# Targeting a given volume per atom within crystals of space group R3m

Among 10 crystals of space group R3m, we seek one whose volume per atom is 12.13 Å³ within 0.80 Å³, calculating candidates one by one with MACE-MPA-0 in MACE. Each candidate comes with a known mean atomic mass, listed here.

| candidate | mean atomic mass (u) |
|---|---|
| TiMo2Si2C5 | 35.6 |
| Al4Bi3AsO12 | 50.1 |
| B2AsN | 27.6 |
| Ga4As2PN | 59.2 |
| Ga4InSb4As | 95.6 |
| K4ZnSeC | 44.7 |
| K2TaNbO6 | 44.8 |
| Si7Ge7SnC | 52.2 |
| ZnSnN2 | 53.0 |
| InCdSbS | 95.3 |

Among crystals of space group R3m, a higher mean atomic mass mostly goes with a larger volume per atom, according to earlier results. The search uses this trend to pick the next candidate.

First, InCdSbS is calculated, giving a volume per atom of 31.25 Å³. The next candidate, K2TaNbO6, has a lower mean atomic mass of 44.8 u, chosen because the last result was too high. Its result is 13.41 Å³. Joining the last two points by a straight line gives about 41.2 u as the mean atomic mass for the target. Among those left, K4ZnSeC at 44.7 u is nearest, with a result of 32.15 Å³. With K4ZnSeC, the result moved the wrong way, a sign that the mean atomic mass does not determine everything. The search proceeds nonetheless. With the result above the target, the search moves to a lower mean atomic mass and takes B2AsN (27.6 u), which gives 10.01 Å³. The last two results, taken along a straight line, suggest a mean atomic mass of roughly 29.2 u. Among the candidates left, TiMo2Si2C5 with 35.6 u is the closest match and gives 11.97 Å³. This crystal meets the target of 12.13 Å³, so the search ends after five runs.